Among 10 crystals of space group Cmmm, the search looks for one with a maximum zone-centre phonon frequency without LO shift of 407.23 cm⁻¹ (within 20.00 cm⁻¹). Each candidate is calculated separately with PBEsol in VASP. Listed below is the volume per atom for each candidate, known from calculations carried out earlier.

| candidate | volume per atom (Å³) |
|---|---|
| YInN2 | 13.5 |
| Y3TiN4 | 12.9 |
| AlIn3Pt2 | 20.5 |
| ZrTeO4 | 13.5 |
| NbMo3 | 15.8 |
| Al3Cu | 14.7 |
| HfTeO4 | 13.3 |
| TiTeO4 | 12.2 |
| KLiTa2O6 | 12.3 |
| NbInO4 | 12.3 |

Within crystals of space group Cmmm, previous results show an opposite trend between the two properties: as the volume per atom increases, the maximum zone-centre phonon frequency without LO shift mostly decreases. The next candidate is chosen with this in mind.

The search begins with HfTeO4, which gives 700.89 cm⁻¹. The last result is too high, so a crystal with a larger volume per atom is next: Al3Cu, whose volume per atom is 14.7 Å³. It gives 399.88 cm⁻¹. The search stops here, since this crystal is the one that was looked for.